## Biaxial strain in the (0001) plane as a means of setting the effective electron mass of NaS (P6_3/mmc)

Using SIESTA and PBE, a series of runs was performed on NaS (P6_3/mmc) to locate the biaxial strain in the (0001) plane at which its effective electron mass equals 0.50 mₑ within 0.01 mₑ. Calculations are available only at 0, +1, +2 and +3 %.

The first run, at +1 %, gives 0.54 mₑ. This is above the target. Since a single run does not show which direction to take, a second run is made at +2 %, giving 0.58 mₑ. According to a straight line through the last two values, the target should be met at roughly 0.0 %. The run at 0 %, the nearest setting available, gives 0.50 mₑ. As this lies within the tolerance around the target value, 0.50 mₑ, the search stops here after three runs.

The complete set of runs, in the order in which they were made, is given in the following table.

```
strain (%)  electron mass (mₑ)
1                         0.54
2                         0.58
0                         0.50
```